Goal: find which of 12 crystals that contain strontium has a band gap of 7.3 eV, within 0.3 eV. We calculate the band gap one candidate at a time with WC in Elk. Structures come from an earlier relaxation with PBEsol. The mean atomic mass of each candidate is already known:

| candidate | structure | mean atomic mass (u) |
|---|---|---|
| SrCd4Ir | Pmma | 121.6 |
| CsSrF3 | cubic perovskite | 55.5 |
| KSr2AsI2 | P-6m2 | 90.5 |
| SrCaF4 | P4/nmm | 33.9 |
| SrCu5 | P6/mmm | 67.6 |
| SrSe | rock salt | 83.3 |
| BaSrTi2O6 | Imm2 | 41.7 |
| SrTe | rock salt | 107.6 |
| SrSnO3 | cubic perovskite | 50.9 |
| KSr2AsCl2 | P-6m2 | 60.0 |
| Sr3SbN | Pm-3m | 79.7 |
| Sr2H2BrCl | P4mm | 48.8 |

The choice is guided by earlier results for crystals that contain strontium, where a higher mean atomic mass mostly came with a smaller band gap.

Run 1 is Sr2H2BrCl, and the band gap comes out as 3.7 eV. Too low, so we chose SrCaF4, with a lower mean atomic mass of 33.9 u. It gives 7.1 eV. That settles it: this is the crystal we were looking for.